Controlling the band gap of Zn2TeSe (I-42d) with the share of Zn replaced by Mg

The task is to find the share of Zn replaced by Mg that gives Zn2TeSe (I-42d) a band gap of 1.49 eV within 0.04 eV. Each run is an LDA+U calculation in VASP. The crystal structures were relaxed with r2SCAN beforehand, and these calculations use those geometries. We can run the calculations at 0, 25, 50, 75 and 100 % and at no other setting.

I started at 100 %, which gives 2.13 eV. The first result, taken at the outermost setting, exceeded the target. The search can only move one way from there, so 50 % followed, giving 1.72 eV.

Drawing a straight line through the last two results gives roughly 22 %. The next run is at 25 %, the nearest available setting, and gives 1.46 eV. The search ends at 25 %, where the value of 1.46 eV meets the target. It needed three runs.